The aim was to find the biaxial strain in the (001) plane for which the mean nearest-neighbour distance of Si3N4 (I-43d) equals 1.7428 Å to within 0.0006 Å. To this end, PBEsol calculations were run with the unnamed plane-wave code. Runs are available at -1.5, -1, -0.5 and 0 % only.

The search was started at 0 %. The result was 1.7473 Å.
A value that is too high has been obtained up to this point. Since stretching a crystal usually moves its atoms apart, the setting -0.5 % is selected next, and the result is 1.7441 Å.
The last step went in the right direction but not far enough. The next run was therefore made further on, at -1 %, and gave 1.7411 Å.
The target of 1.7428 Å is bracketed by the results for -1 % and -0.5 %, two neighbouring settings, yet it is not met within the tolerance by either. Of the two, -0.5 % comes closest, with 1.7441 Å. If a straight line is drawn between the results, the target is reached at about -0.72 %.

The complete sequence of runs is given in the following table.

| strain (%) | mean nearest-neighbour distance (Å) |
|---|---|
| 0 | 1.7473 |
| -0.5 | 1.7441 |
| -1 | 1.7411 |